The band gap of 14 crystals that contain arsenic is calculated one candidate at a time, with PBE+D3(BJ) in VASP, until one reaches 0.474 eV within 0.050 eV. Structures were relaxed beforehand with PBE.

For all candidates the mean atomic mass is known and listed below.

| candidate | mean atomic mass (u) |
|---|---|
| AlIn3As4 (Amm2) | 84 |
| In2BAs2P (I-4m2) | 70 |
| Al4AsPTe3 (P-6m2) | 66 |
| CuAgAs2Se2 (Pmn2_1) | 80 |
| MgGeAsP (I2_12_12_1) | 51 |
| Ga2In4Sb3As3 (Cm) | 99 |
| Al2AsP (R3m) | 40 |
| Al5Sb2As2P (Cm) | 56 |
| AlGa2BAs4 (Pm) | 60 |
| AlGaIn2As4 (P3m1) | 78 |
| AlIn3As2P2 (Amm2) | 73 |
| AlGa2SbAs2 (Imm2) | 73 |
| AlBAs2 (R3m) | 47 |
| Al2GaAs3 (Imm2) | 58 |

Among crystals that contain arsenic, those with a higher mean atomic mass have mostly had a smaller band gap in earlier results, and the search uses this.

For Al2AsP, the first candidate, the band gap is 1.359 eV. Too high. Next is a crystal with a higher mean atomic mass: In2BAs2P, at 70 u. It gives 0.000 eV. Following a linear estimate, the target should lie at a mean atomic mass of about 60 u. No remaining crystal is closer to this than AlGa2BAs4, at 60 u. Its result is 0.468 eV. The result is within the tolerance. This crystal is the one sought, found after three runs.